Among 13 crystals of the CsCl type, one with a transverse speed of sound of 1.25 km/s, to within 0.08 km/s, is sought. Each candidate is calculated in turn with PET-OMAD-S in UPET 0.3.1. Below, each candidate is listed with its known mean atomic mass.

```
candidate  mean atomic mass (u)
BeRh                      55.96
AlNi                      42.84
LiMg                      15.62
TaMo                     138.45
LuMg                      99.64
LiTl                     105.66
CrW                      117.92
GaIr                     130.97
MgHg                     112.45
YMg                       56.61
ZrRu                      96.15
LiAg                      57.41
TiFe                      51.86
```

Earlier results for crystals of the CsCl type show that those with a higher mean atomic mass mostly have a lower transverse speed of sound. This trend guided the choice of candidates.

The search starts with LiTl, which gives 1.36 km/s. This is too high, so a crystal with a higher mean atomic mass is next: MgHg, at 112.45 u. It gives 1.28 km/s. This crystal meets the target of 1.25 km/s, so the search stops here.